Search over biaxial strain in the (110) plane for GaCuS2 (I-42d). Goal: band gap = 0.898 eV within 0.010 eV. Runs: PBEsol+D3(BJ), GPAW 26.7.0. Crystal structures were relaxed with HSE06 before these calculations. Runs are available only at -3.6, -2.4, -1.2 and 0 %.

Run 1, at -3.6 %: 0.986 eV.

Result of the first run is above the target. That run already sat at the limit of the range, so the search can only move one way. -2.4 % gives 0.931 eV.

From a linear fit to the last two runs, target near -1.7 %. Closest setting -1.2 % gives 0.871 eV.

Result: no setting qualifies. Closest is -1.2 % with 0.871 eV. The target of 0.898 eV lies between the values for -2.4 % and -1.2 %, two neighbouring settings, and interpolating linearly between them places it at about -1.7 %.